## Matching a wanted maximum gap near the Fermi level within point defects in crystals that contain silicon

Target: a maximum gap near the Fermi level of 2.8 eV within 0.2 eV, among 10 point defects in crystals that contain silicon. Each candidate is calculated in turn with r2SCAN in the unnamed plane-wave code. The distance to the site's neighbours of each candidate is known from earlier calculations:

| candidate | crystal structure | defect | mean distance to neighbours (Å) |
|---|---|---|---|
| SiGe6 | R-3m | Sb-doped, cell of 42 atoms | 2.6355 |
| Si5GeN8 | I-4 | Bi-doped, cell of 56 atoms | 2.1643 |
| Si3SnO8 | Immm | In-doped, cell of 48 atoms | 2.0466 |
| SrSiO3 | cubic perovskite | H-doped, cell of 40 atoms | 1.9526 |
| SiGe3O8 | C2 | Al-doped, cell of 24 atoms | 1.7441 |
| La2Si2O7 | P2_1/m | 25% Bi | 2.0942 |
| Si3Ge11 | Cm | In-doped, cell of 28 atoms | 2.5903 |
| Si3Ge5Sn2 | C2 | Ga-doped, cell of 30 atoms | 2.4497 |
| ZnAg2SiTe4 | I-4 | Bi-doped, cell of 40 atoms | 2.9503 |
| Si3Ge | R3m | 2.08% Ga, +1% biaxial strain in the (0001) plane | 2.4018 |

The choice is guided by earlier results for point defects in crystals that contain silicon: where the distance to the site's neighbours is larger, the maximum gap near the Fermi level is mostly smaller.

Sb-doped SiGe6 comes first and gives 0.4 eV. The result is too low, so La2Si2O7 with 25% Bi follows, with a smaller distance to the site's neighbours of 2.0942 Å. It yields 2.7 eV. With the result inside the tolerance of the target, this crystal is the one sought. The search took two runs.